This section searches for the biaxial strain in the (0001) plane at which Sc2GaInO6 (R3) has a mean nearest-neighbour distance of 2.034 Å, within 0.001 Å. The runs use PBEsol in VASP. At present, the runs are limited to 0, +0.5, +1 and +1.5 %.

The first run, at 0 %, gives 2.021 Å. So far the result is too low, and stretching a crystal usually moves its atoms apart. This points to +0.5 % as the next setting. It gives 2.027 Å. The last two runs, joined by a straight line, point to about +1.08 %. The nearest setting available is +1 %, and it gives 2.032 Å. The change went the right way and fell short, so the search continues to +1.5 %, where the result is 2.038 Å. Between +1 % and +1.5 %, two neighbouring settings, the results bracket 2.034 Å, but neither is within the tolerance. +1 % is the nearer of the pair and gives 2.032 Å. Drawing a straight line between the two results suggests that the target would be reached at about +1.17 %.